Pressure needed for the target density of CeRu4P12 (Im-3)

Using MACE-MPA-0 in MACE, we search for the pressure at which the density of CeRu4P12 (Im-3) equals 5.784 g/cm³ within 0.010 g/cm³. The available settings are limited to 0, 2, 4, 6 and 8 GPa.

We start at 2 GPa and obtain 5.842 g/cm³.

So far the result is too high, and pressure raises the density. The search therefore moves to 0 GPa, giving 5.777 g/cm³.

This is close enough to the target, and the search ends after two runs.

Interpolated between runs, exactly 5.784 g/cm³ corresponds to about 0.22 GPa.